**Matching a target bulk modulus within crystals of space group I4mm**

Problem: from 10 crystals of space group I4mm, find a crystal with a bulk modulus of 156.7 GPa (tolerance 1.0 GPa). The bulk modulus is computed with EAM in LAMMPS for one candidate at a time. Earlier calculations give the following values of mean nearest-neighbour distance for the candidates.

| candidate | mean nearest-neighbour distance (Å) |
|---|---|
| Au3Pt3WMo | 2.80 |
| Fe2Co2Pd3 | 2.55 |
| Fe2CoNi2 | 2.50 |
| Au6Pt6W3Mo | 2.81 |
| CoPdPt | 2.61 |
| Fe2Co6Ni6PdPt | 2.50 |
| Au6Pt6WMo3 | 2.80 |
| Fe2Co2Ni3 | 2.50 |
| CoNiCu | 2.49 |
| Fe2CoPd2 | 2.50 |

The choice is guided by a trend seen in earlier results for crystals of space group I4mm: where the mean nearest-neighbour distance is larger, the bulk modulus is mostly higher.

First, Fe2Co2Ni3 is calculated, with a bulk modulus of 158.1 GPa. The last value is too high. Choosing a smaller mean nearest-neighbour distance leads to CoNiCu, with a mean nearest-neighbour distance of 2.49 Å, which gives 157.1 GPa. With a result this close to 156.7 GPa, this crystal is the one looked for, and the search is complete.